Step by step: setting the lattice parameter a of ZnCO3 (R-3c) with the pressure

Here we search for the pressure that gives ZnCO3 (R-3c) a lattice parameter a of 4.6420 Å, to within 0.0030 Å. The calculations are done with PBEsol, using Quantum ESPRESSO. Before we look for an answer, keep in mind that calculations can only be run at a fixed set of settings, namely 0, 2.5, 5 and 10 GPa.

The search starts at 5 GPa, where the result is 4.6242 Å.
The value so far is too low. We know that pressure usually shortens the lattice parameters, so the next setting should lie on the side this points to. We try 2.5 GPa, which gives 4.6404 Å.
We have reached 4.6420 Å within the tolerance, and the search ends here.